At which biaxial strain in the (110) plane does the volume per atom of AlAgTe2 (I-42d) come to 30.720 Å³, within 0.050 Å³? Runs with MACE-MPA-0+D3(BJ) in MACE were made to find out. Only the settings -1.6, -0.8, 0, +0.8 and +1.6 % were available for the runs.

The run at 0 % came first and gave 30.209 Å³.

The result up to this point was too low, and stretching a crystal usually gives it more volume. The search therefore went on with +1.6 %, which gave 30.692 Å³.

This was within the tolerance, and the search ended after two runs.